We seek the share of Zn replaced by Mg that brings the lattice parameter a of Zn (hcp) to 2.606 Å, within 0.030 Å, using PBEsol calculations in VASP. The admissible settings are 0, 25, 87.5 and 100 %, and no others.

Run 1 (87.5 %): 3.122 Å. Above the target, with no direction known from a single run. Run 2, at 25 %: 2.866 Å. The step helped but fell short. Going further, to 0 %, gives 2.612 Å. That meets the target of 2.606 Å within the tolerance, so no further run is needed.

All runs described above are listed below in the order in which they were made.

```
share replaced (%)  a (Å)
87.5                3.122
25                  2.866
0                   2.612
```